### Biaxial strain in the (100) plane as a control on the volume per atom of B2AsN (P-4m2)

Using GFN1-xTB in tblite 0.8.0, we searched for the biaxial strain in the (100) plane giving a volume per atom of 9.551 Å³ for B2AsN (P-4m2), to within 0.020 Å³. Only the settings -1, 0, +1 and +2 % were accessible to the calculations.

The first run, at -1 %, gave 9.409 Å³. Because stretching a crystal usually gives it more volume, and the value so far was too low, we moved to 0 %. It gave 9.563 Å³. The value was within the tolerance, which ended the search.